## Finding the biaxial strain in the (001) plane that sets the in-plane stress of Cu2ZnSnSe4 (I-4)

This search looks for the biaxial strain in the (001) plane at which the in-plane stress of Cu2ZnSnSe4 (I-4) comes to -1.09 GPa, within 0.10 GPa. Each run uses PET-MAD-S 1.6 in UPET 0.3.1. Only the values -2, -1, +1 and +2 % can be sampled in the calculations.

At +2 %, the first run gives 1.21 GPa. The value so far is too high. We know that more stretching needs more tensile stress. The next run therefore used +1 %. It gave 0.62 GPa. A linear estimate from the last two runs puts the target near -1.9 %. The closest setting is -2 %. It gives -1.34 GPa. The results at -2 % and +1 % bracket the target. A run at -1 %, between them, gives -0.66 GPa. We found no setting that fits. -2 % and -1 % are neighbouring settings, and their results bracket the target of -1.09 GPa. Both fall outside the tolerance. -2 % gives the closest value, -1.34 GPa. A straight line between the two results meets the target at about -1.6 %.